**Determination of the biaxial strain in the (001) plane at which MgHg3Ge2Se8 (C2) attains a target density**

The aim was to find the biaxial strain in the (001) plane for which the density of MgHg3Ge2Se8 (C2) equals 5.955 g/cm³ to within 0.010 g/cm³. To this end, PET-OMat-S calculations were run with UPET. No runs can be carried out except at -0.8, 0, +0.8 and +1.6 %.

Initially, -0.8 % was used, and 6.027 g/cm³ was obtained. So far the result is too high. It is known that stretching a crystal usually lowers its density. Accordingly, 0 % is chosen as the next setting, and 5.954 g/cm³ is obtained. The tolerance is met, and the search is concluded with two runs in total. An exact value of 5.955 g/cm³ would, by interpolation between the runs, correspond to about -0.011 %.